### Volume per atom of NaScO2 (R-3m) as a function of pressure

Task: find the pressure at which NaScO2 (R-3m) has a volume per atom of 11.40 Å³, give or take 0.04 Å³. Each run uses WC in GPAW 26.7.0. Runs are only possible at 0, 2, 4 and 8 GPa.

The first run is at 0 GPa. It gives 11.61 Å³.

So far the value is too high. Since pressure lowers the volume per atom, the search moves to 4 GPa. The result is 11.22 Å³.

From the last two runs, a linear estimate gives roughly 2.2 GPa. The closest setting we can use is 2 GPa. There the value is 11.41 Å³.

This is within the tolerance, so the search ends.